### Search over share of Pb replaced by Sn for a chosen transverse speed of sound of LaPb3 (Cu3Au type)

Calculations with PBE in GPAW are used to find the share of Pb replaced by Sn at which LaPb3 (Cu3Au type) has a transverse speed of sound of 1.50 km/s, within 0.03 km/s. Calculations can be performed at 0, 33.3, 66.7 and 100 % only.

A first calculation at 100 % gives 1.93 km/s. With the first run at an end of the range and its value too high, only one direction is left to explore. The workflow continues with 66.7 %: 1.72 km/s.

From the last two runs, a linear estimate places the target at about 32 %. At 33.3 %, the nearest setting available, the result is 1.56 km/s. Not far enough yet, so the search continues in the same direction to 0 %, which gives 1.43 km/s. Between 0 % and 33.3 % the result passes the target of 1.50 km/s, but both values stay outside the tolerance and no further setting is available. The best result is 1.56 km/s, at 33.3 %. A straight line through the two results reaches the target at about 18 %.